For MoS2 (R3m), the number of layers that gives a minimum direct gap of 1.54 eV within 0.01 eV is determined with LDA, using FLEUR. The calculations were performed on structures relaxed in advance with rVV10. Runs are restricted to 1, 2, 3 and 4 layers.

A first run is made at 1 layer and gives 1.62 eV. 2 layers was chosen next and gave 1.55 eV. It was selected because the first run, made at an extreme setting, gave a value that was too high, which leaves only the settings on one side. The tolerance is met, and the search is concluded after two runs.